## Minimum direct gap of ScTaSiGeO8 (I-4m2) as a function of biaxial strain in the (001) plane

This part of the data set records a search for the biaxial strain in the (001) plane that brings the minimum direct gap of ScTaSiGeO8 (I-4m2) to 5.930 eV, to within 0.010 eV, using calculations with B3LYP in VASP. Structural relaxation was done in a separate, earlier step with r2SCAN, and the values here were computed on the resulting structures. Calculations in this data set can be run only at 0, +0.8, +1.6 and +2.4 %, and no intermediate settings are available.

The first run, at 0 %, gives 6.068 eV. The search began at one end of the settings, where the result turned out too high. Only one direction was left open after that, and the following run, at +0.8 %, gave 5.998 eV.

A straight line through the last two runs reaches the target at about +1.58 %. The nearest available setting is +1.6 %, and the run there gives 5.927 eV. With this the search was complete, since the result is within the tolerance.